**Mean nearest-neighbour distance of TaSi2 (I4/mmm) as a function of thickness of a film with (001) faces**

We want the thickness of a film with (001) faces at which TaSi2 (I4/mmm) has a mean nearest-neighbour distance of 2.60 Å, give or take 0.01 Å. I used PBEsol in VASP to find it. I can only run it at 4.1, 8.2, 12.2 and 16.3 Å.

The first run, at 12.2 Å, gives 2.58 Å. The value is below the target. With a single run the direction is unclear, so I tried 4.1 Å. That gives 2.51 Å.

Wrong direction. At 16.3 Å, on the other side, the result is 2.60 Å. This one is within the tolerance. The search is finished.